Choosing the biaxial strain in the (001) plane for a target in-plane stress in Mg2P2O7 (C2/m)

Our goal here: an in-plane stress of 2.87 GPa for Mg2P2O7 (C2/m), within 0.30 GPa, by choosing the right biaxial strain in the (001) plane. All runs are done with PBEsol in VASP 6.6.1. The settings we are able to run are -1.6, -0.8, +0.8 and +1.6 %, and no others.

The first run, at +0.8 %, gives 1.44 GPa.

It helps to remember that more stretching needs more tensile stress. Our value is too low, so +1.6 % is the next setting on the right side, and it gives 2.81 GPa.

With 2.81 GPa at +1.6 %, we are within tolerance, so the search ends here after two runs.